For Ga4As3P (Amm2), the share of Ga replaced by Al was sought at which the lattice parameter b equals 7.934 Å, within 0.001 Å. The answer was obtained from PET-OMAD-S calculations in UPET 0.3.1. The answer has to be looked for among 0, 12.5, 50, 87.5 and 100 %, since runs are possible at these settings only.

The first run, at 87.5 %, gave 7.954 Å. Too high a value was obtained, and one run does not show which way to go. A second run at 12.5 % gave 7.934 Å. The tolerance is met by this value, so the search was concluded.